The task is to find the share of In replaced by Al at which the lattice parameter b of In6SbAs3P2 (Cm) reaches 4.0680 Å, within 0.0200 Å. r2SCAN calculations in VASP provide the answer. The setup permits calculations at 0, 16.7, 66.7, 83.3 and 100 % and at no other settings.

At 0 %, the first run yields 4.3254 Å.

The search opens at the extreme end of the range, and the result there is too high. That leaves settings on one side only. We run 16.7 % next and obtain 4.2623 Å.

A straight line through the last two runs reaches the target at about 68 %. The nearest available setting is 66.7 %, which gives 4.1222 Å.

The linear estimate from the last two runs puts the target near 86 %. We run the closest setting, 83.3 %, and get 4.0695 Å.

This is close enough to 4.0680 Å to meet the tolerance, so no further runs follow.